Finding a crystal with a given effective hole mass among crystals of space group P31m that contain nitrogen

The question is which of 11 crystals of space group P31m that contain nitrogen has an effective hole mass of 0.387 mₑ, within 0.006 mₑ. It is answered by calculating the effective hole mass of the candidates one by one, with PBE in VASP.

From earlier calculations, the minimum direct gap is already available for every candidate. These values are shown below.

```
candidate,minimum direct gap (eV)
AlB5N6,5.16
Al2GaB3P3N3,1.00
B6As5N,1.57
Ga6AsN5,0.82
Al6As3P2N,0.70
AlGa2In3N6,0.48
AlGa5N6,2.09
Sc5AlN6,0.75
B6Sb5N,0.61
Al2In3BN6,0.78
B6P5N,1.26
```

From earlier results it is known that, for crystals of space group P31m that contain nitrogen, the effective hole mass is mostly larger when the minimum direct gap is larger. This rule, which is limited to crystals of space group P31m that contain nitrogen, is followed here.

The first candidate is Al6As3P2N, for which an effective hole mass of 0.318 mₑ is obtained. The result lies below the target. For this reason B6P5N is taken next, as its minimum direct gap is larger (1.26 eV). A value of 0.385 mₑ is obtained. With this crystal the target is reached, so no further candidates need to be calculated.